Mean nearest-neighbour distance as a selection criterion for crystals that contain gallium

This section describes a search among 10 crystals that contain gallium for a mean nearest-neighbour distance of 2.4892 Å, with a tolerance of 0.0200 Å. Calculations are performed with HISS in the unnamed code, one candidate at a time.

Known values of the mean atomic mass for the candidates are collected in the table below.

| candidate | structure | mean atomic mass (u) |
|---|---|---|
| GaCu5Hg2 | Fmmm | 98.6 |
| AlGa2Cu3O6 | C2/m | 37.8 |
| Al2Ga4Sb3P3 | P3m1 | 65.9 |
| Ga2CuAgTe2Se2 | C2 | 90.5 |
| GdGaO3 | C2/m | 55.0 |
| Ga2TeSeS | Cc | 75.6 |
| Al2GaIn2N5 | R3m | 42.3 |
| AlGaAu2O4 | R-3m | 69.3 |
| AlGaBSb3 | Imm2 | 78.8 |
| GaCuSe2 | I-42d | 72.8 |

Earlier results for crystals that contain gallium show that those with a higher mean atomic mass mostly have a larger mean nearest-neighbour distance. This is used to guide the choice of candidates. The first candidate is AlGa2Cu3O6, for which a mean nearest-neighbour distance of 1.8755 Å is obtained. The last result falls short of the target. A candidate with a higher mean atomic mass is therefore calculated: AlGaBSb3 (78.8 u), which yields 2.4871 Å. This crystal is therefore accepted as the one looked for, and the search is concluded.